Calculations with G0W0@r2SCAN in VASP show at which biaxial strain in the (100) plane the minimum direct gap of Cd2SnO4 (Pbam) comes to 1.88 eV, within 0.02 eV. These calculations start from structures relaxed beforehand with HSE06. The calculations can be done at -2.4, -1.2, 0, +1.2 and +2.4 % only.

A first run at 0 % gives 1.76 eV.

The value is too low. A single run gives no direction, so we try -2.4 %. The result is 1.88 eV.

The value falls within the tolerance. The search took two runs in all.